### Searching films with (110) faces for one with the wanted ionisation energy

To find a crystal with an ionisation energy of 6.1 eV (within 0.2 eV) among 10 films with (110) faces, I ran PBE0@PBE calculations in GPAW 26.7.0, one candidate after another. I should mention that the crystal structures were relaxed beforehand with r2SCAN, not with the method used here. For each candidate, the band gap is known from earlier work, and I've listed it below.

```
candidate      crystal structure                     film  band gap (eV)
SiGe(110)            zinc blende          3.9 Å, H-capped          3.542
ZnF2(110)                 rutile                   10.2 Å          6.413
Cs2PtF6(110)               Fm-3m                   12.7 Å          5.384
SiC(110)             zinc blende          9.2 Å, H-capped          3.619
Ba2YTaO6(110)              Fm-3m                    6.0 Å          4.322
MgTe(110)              rock salt                    4.2 Å          2.954
HfSnO4(110)               I4_1md                    9.7 Å          4.861
AlAs(110)                      –  12 Å, As at the surface          2.332
GaN(110)             zinc blende                   11.1 Å          3.458
Rb2Se(110)          antifluorite                   23.0 Å          3.096
```

I chose candidates with one trend in mind: in earlier results for films with (110) faces, those with a larger band gap tend to have a higher ionisation energy.

I started with HfSnO4(110), which came out at 9.5 eV. Being above the target, this pointed towards a smaller band gap, so I took AlAs(110) next, with a band gap of 2.332 eV, and got 6.1 eV. So this is the crystal in question, and the search ended after two runs.